The following question is considered: at which share of S replaced by Te is a Young's modulus of 139.2 GPa obtained for ZrSO (P2_13), within 2.0 GPa? It is answered by calculations with PBE in the unnamed code. The settings open to calculation are restricted to 0, 25, 50, 75 and 100 %.

The starting point is 50 %, for which 108.3 GPa is found. This falls short of the target, but one run alone does not reveal how the value responds to the setting. A second run at 100 % gives 100.7 GPa. Since the last step led away from the target, the direction is reversed and the run is made at 25 %. The result is 121.4 GPa. The direction of the last step was correct, but its size was too small. At 0 %, further along, 138.7 GPa is obtained. The tolerance is thereby met, and no further runs are needed.